Among 11 crystals that contain indium, a crystal with an effective hole mass of 0.16 mₑ, within 0.02 mₑ, was sought by calculating the effective hole mass of one candidate after another with r2SCAN in GPAW. Earlier calculations give the minimum direct gap for each candidate, as shown below.

```
candidate     structure  minimum direct gap (eV)
AlIn2SbP2          Imm2                      0.7
AlIn3N4              Cm                      0.7
YSc2AlInN5         Imm2                      1.4
InBr3              R-3c                      1.5
Y2Sc2InN5          C2/m                      1.6
Al2In4Sb3As3         C2                      0.6
In3BN4               Pm                      0.4
Al3InO6              R3                      4.6
LiInSe2            P3m1                      0.5
AlInP2             P3m1                      2.0
AlGaInP3             Cm                      2.1
```

Earlier results for crystals that contain indium show that those with a larger minimum direct gap mostly have a larger effective hole mass, and this trend guided the choice. Starting with Al3InO6, the calculation gives an effective hole mass of 2.10 mₑ. Too high a value calls for a smaller minimum direct gap, so In3BN4, with 0.4 eV, follows and gives 0.17 mₑ. Its result meets the target of 0.16 mₑ within the tolerance, which identifies it as the crystal sought.